## The substitution energy of niobium-doped crystals and selection of a candidate with the target value

Among 11 niobium-doped crystals, the one with a substitution energy of -0.81 eV, within 0.10 eV, was sought. The substitution energy was calculated for one candidate at a time at the MACE-MPA-0+D3(BJ) level with MACE.

Earlier calculations provide the distance to the site's neighbours for every candidate. These values are given below.

| candidate | crystal structure | defect | mean distance to neighbours (Å) |
|---|---|---|---|
| HfTiO4 | Cm | Nb-doped, cell of 48 atoms | 2.054 |
| MoSeS | P-6m2 | Nb-doped, cell of 24 atoms | 2.456 |
| Mo4Se5S3 | P3m1 | Nb-doped, cell of 36 atoms | 2.517 |
| WMoSe2S2 | P-3m1 | Nb-doped, cell of 36 atoms | 2.510 |
| ZnAl2SiO6 | P-3m1 | Nb-doped, cell of 40 atoms | 2.099 |
| WMoSeS3 | P3m1 | Nb-doped, cell of 24 atoms | 2.453 |
| WSe2 | P6_3/mmc | Nb-doped, cell of 24 atoms | 2.575 |
| Ta3S5 | P1 | Nb-doped, cell of 32 atoms | 2.460 |
| ZrSn2Se2S4 | P3m1 | Nb-doped, cell of 36 atoms | 2.567 |
| WSeS | P-6m2 | Nb-doped, cell of 24 atoms | 2.463 |
| BaSrZr2O6 | I-42m | Nb-doped, cell of 40 atoms | 2.038 |

Earlier results for niobium-doped crystals show that those with a larger distance to the site's neighbours mostly have a lower substitution energy. This trend was used to guide the choice of candidates.

A value of 0.12 eV was obtained for the first candidate, Nb-doped ZnAl2SiO6. This result is too high, so a crystal with a larger distance to the site's neighbours was chosen next: Nb-doped WMoSeS3, whose distance to the site's neighbours is 2.453 Å. It gave -0.40 eV. Since the value exceeded the target, Nb-doped Mo4Se5S3, with a larger distance to the site's neighbours of 2.517 Å, was calculated next, yielding -0.47 eV. As the value was too high, Nb-doped WSe2 was taken next because of its larger distance to the site's neighbours of 2.575 Å. A value of -0.90 eV was obtained. This crystal matches the target of -0.81 eV within the tolerance and was accordingly taken as the result of the search.